We calculate the formation energy of 10 crystals that contain sulfur one after another, with PBEsol in VASP, until one lands within 0.030 eV/atom of -0.904 eV/atom.

The following list shows the mean atomic mass, known for all candidates.

| candidate | structure | mean atomic mass (u) |
|---|---|---|
| Cd3Hg3TeS5 | P3m1 | 102 |
| Zn3TeS2 | R3 | 65 |
| Na2H2SO | Pm | 16 |
| NiPbS2 | P-3m1 | 83 |
| Hg3PbS4 | Pm-3m | 117 |
| Fe2Te3S | Pm | 88 |
| ZnAu2SiS4 | I-4 | 77 |
| MgHg3S2O2 | P3m1 | 90 |
| GaAuS2 | I-42d | 83 |
| AgBiS2 | R3m | 95 |

Among crystals that contain sulfur, earlier results show that a higher mean atomic mass mostly goes with a higher formation energy. This guides the choice.

The candidate NiPbS2 goes first and gives -0.310 eV/atom.

The result exceeds the target. We move to a lower mean atomic mass and pick Na2H2SO (16 u), which gives -1.000 eV/atom.

The result falls short of the target. We move to a higher mean atomic mass and pick Zn3TeS2 (65 u), which gives -0.618 eV/atom.

No candidate is left to try in the range that matters. The rule guiding the search, together with the results so far, puts the mean atomic mass of the wanted crystal between 16 u and 65 u. The closest value so far is -1.000 eV/atom, for Na2H2SO. The search ends here.